In this example, the pressure is sought at which the volume per atom of SiGeSn2 (R3m) reaches 27.368 Å³, within 0.040 Å³. The question is answered by calculations with GFN1-xTB in tblite. Calculations can be run only at the following settings: 0, 0.5, 1 and 1.5 GPa.

First, the calculation is run at 0 GPa, giving 27.866 Å³. A value that is too high has been obtained. As pressure lowers the volume per atom, the next run is made at 0.5 GPa. This run yields 27.666 Å³. The direction of the last step was correct, but a larger change is needed. The calculation is therefore repeated at 1.5 GPa, and 27.288 Å³ is found. The target lies between the results at 0.5 GPa and 1.5 GPa, so the next run is made at 1 GPa, between the two. It gives 27.473 Å³. No available setting gives a result within the tolerance. The target, 27.368 Å³, falls between the results of 1 GPa and 1.5 GPa, which are adjacent settings. Of these, 1.5 GPa comes closest, with 27.288 Å³. If a straight line is drawn between the two results, it meets the target at roughly 1.28 GPa.

For reference, every run made so far is given below, in order.

\begin{tabular}{lr}
\hline
pressure (GPa) & volume per atom (Å³) \\
\hline
0 & 27.866 \\
0.5 & 27.666 \\
1.5 & 27.288 \\
1 & 27.473 \\
\hline
\end{tabular}